Among 9 crystals that contain gallium, I looked for one with a Young's modulus of 165.75 GPa within 5.00 GPa, calculating the Young's modulus with SevenNet-0+D3(BJ) in SevenNet for one candidate at a time.

The mean nearest-neighbour distance of every candidate is known from earlier calculations and is given in the following table.

```
candidate    structure  mean nearest-neighbour distance (Å)
Al3Ga4As7           C2                                 2.45
GaIn4Sb3As2         Cm                                 2.66
GaSBr             Pmmn                                 2.44
LaYAlGaO6           R3                                 2.00
GaInS2          P6_3mc                                 2.44
AlGa3In2P6        P3m1                                 2.39
Ga3InSe2S2          Pm                                 2.40
AlGaIn2Sb4         R3m                                 2.72
GaCuS2            Amm2                                 2.27
```

I chose candidates using a trend seen in earlier results for crystals that contain gallium: those with a larger mean nearest-neighbour distance mostly have a lower Young's modulus.

The search opened with Ga3InSe2S2, which yielded 34.94 GPa. Since the result is below the target, the next candidate was LaYAlGaO6, with a smaller mean nearest-neighbour distance of 2.00 Å. This gave 176.18 GPa. The result lies above the target, which calls for a larger mean nearest-neighbour distance. I took GaCuS2, at 2.27 Å, and its calculation gave 51.63 GPa. The search did not yield a crystal with the target value of 165.75 GPa. From the trend in my results and the rule I followed, the mean nearest-neighbour distance of such a crystal should lie between 2.00 Å and 2.27 Å, but no candidate that I have not yet computed falls there. The closest was LaYAlGaO6, with 176.18 GPa.